Selecting one of the crystals that contain tantalum by its longitudinal speed of sound

This section searches 14 crystals that contain tantalum for a longitudinal speed of sound of 6.756 km/s, with a tolerance of 0.100 km/s. The longitudinal speed of sound is calculated for each candidate in turn, with MACE-MPA-0 in MACE 0.3.16. For each candidate, the volume per atom is already known from earlier calculations:

| candidate | volume per atom (Å³) |
|---|---|
| Li16Ta2As8O (R-3) | 17.5 |
| Ta3Nb3As4C2 (P-3m1) | 15.5 |
| TaNbAl2Fe4 (R-3m) | 13.0 |
| KLiTa2O6 (Pmm2) | 13.0 |
| TaAlCo2 (P4/mmm) | 13.0 |
| TaPdSi (P-62m) | 15.0 |
| TaZn2SbAs4 (Pmm2) | 25.5 |
| TiTaCN (P4/mmm) | 10.3 |
| HfTa3Si3Ge (Pm) | 15.9 |
| HfTiTa2Si8 (Cm) | 14.9 |
| ScTaGe2O6 (Amm2) | 13.9 |
| TaVP2 (Imm2) | 14.4 |
| TaW3 (P4_2/mmc) | 16.8 |
| Ta5Nb (P-3m1) | 18.3 |

Among crystals that contain tantalum, a larger volume per atom has mostly gone with a lower longitudinal speed of sound in earlier results, and the search uses this as a guide. The calculation for Ta3Nb3As4C2, the first candidate, gives 4.847 km/s. To bring the value up, a crystal with a smaller volume per atom is chosen: TiTaCN, at 10.3 Å³. It gives 7.300 km/s. Since the value is too high, the search turns to a larger volume per atom, choosing TaNbAl2Fe4 (13.0 Å³). It gives 6.817 km/s. This is the crystal the search was looking for, found after three runs.